Dependence of the Fermi velocity of Ta (bcc) on strain along [110] under uniaxial stress

This section determines the strain along [110] under uniaxial stress at which the Fermi velocity of Ta (bcc) equals 5.819 ×10⁵ m/s to within 0.008 ×10⁵ m/s, using MS2 calculations in GPAW 26.7.0. The crystal structures used here had previously been relaxed with r2SCAN. The set of settings at which runs are possible is limited to 0, +0.8, +1.6 and +2.4 %.

At 0 %, the first calculation yields 5.985 ×10⁵ m/s.
The search began at an extreme of the available settings. The value obtained there was too high, which leaves only settings on one side. Of these, +1.6 % is taken next and gives 5.893 ×10⁵ m/s.
Linear estimation from the last two results places the target near +2.89 %. The closest setting available is +2.4 %, where the value is 5.822 ×10⁵ m/s.
The target, 5.819 ×10⁵ m/s, is thus reached within the tolerance after three runs.